The task was to find a crystal with a formation energy of -0.20 eV/atom, within 0.04 eV/atom, among 10 crystals of space group R3m that contain nitrogen. Calculations used vdW-DF-C09 in SIESTA, one crystal after another.

The volume per atom of every candidate was already known from earlier calculations. Here they are.

```
candidate   volume per atom (Å³)
GaIn4As3N2                  22.2
Ge2SiN4                      9.7
ZnSiN2                      10.6
GaIn3As2N2                  20.7
MgSiN2                      11.0
SiGe4SnN8                   10.5
NaCNO                       13.8
CdSiN2                      12.3
Al2PN                       15.3
Ga2In2AsN3                  16.4
```

The choice followed earlier results for crystals of space group R3m that contain nitrogen. In these, the formation energy was mostly higher where the volume per atom was larger.

1. A first calculation on Ge2SiN4 gave a formation energy of -0.58 eV/atom.
2. The result was below the target. We chose NaCNO, whose volume per atom was larger at 13.8 Å³. It gave -1.09 eV/atom.
3. The result for NaCNO moved away from the target. This went against the rule of thumb. So volume per atom was not all that counted. The search went on. With the result below the target, we turn to a larger volume per atom. The candidate GaIn4As3N2 has a volume per atom of 22.2 Å³ and gives -0.06 eV/atom.
4. A linear estimate placed the target at a volume per atom of about 21.1 Å³. Among the remaining crystals, GaIn3As2N2 was closest at 20.7 Å³. It came out at -0.02 eV/atom.
5. GaIn3As2N2 moved the result away from the target, contrary to the rule. Other things besides volume per atom mattered. The search went on. Since the value exceeds the target, Ga2In2AsN3 comes next, with a smaller volume per atom of 16.4 Å³. It gives -0.23 eV/atom.

This was the crystal we were looking for. The search stopped.